This entry looks for the biaxial strain in the (001) plane at which WMo (CsCl type) has a density of 14.93 g/cm³, within 0.02 g/cm³. The runs use r2SCAN in VASP 6.6.1. The choice of setting is limited to -0.75, 0, +0.75 and +1.5 %.

First run: 14.51 g/cm³ at +1.5 %. The last result was too low. The choice of the next setting follows from the fact that stretching a crystal usually lowers its density. That setting is 0 %. It yields 14.80 g/cm³. The last two points, joined by a straight line, meet the target at about -0.67 %. The closest setting on offer is -0.75 %. There the value is 14.94 g/cm³. That is within the allowed distance from 14.93 g/cm³. The search is complete.

All runs described above are listed below in the order they were made.

| strain (%) | density (g/cm³) |
|---|---|
| 1.5 | 14.51 |
| 0 | 14.80 |
| -0.75 | 14.94 |